### Adjustment of the electron affinity of Y2TeO6 (R-3) by variation of the thickness of a film with (10-11) faces

Sought is the thickness of a film with (10-11) faces at which Y2TeO6 (R-3) has an electron affinity of 2.933 eV (within 0.010 eV). Calculations with PBE in CP2K 2026.2 are used for this. Prior to these calculations, the structures were relaxed with PBEsol. Runs can be performed at the following settings only: 4.9, 9.8, 14.7 and 19.5 Å.

A starting run at 9.8 Å yields 3.122 eV. The result is too high, and the direction cannot be told from a single run. At 14.7 Å, 3.125 eV is then found. The value moved away from the target. A run on the other side, at 4.9 Å, gives 2.934 eV. With this, the target of 2.933 eV is met within the tolerance, and the search is ended.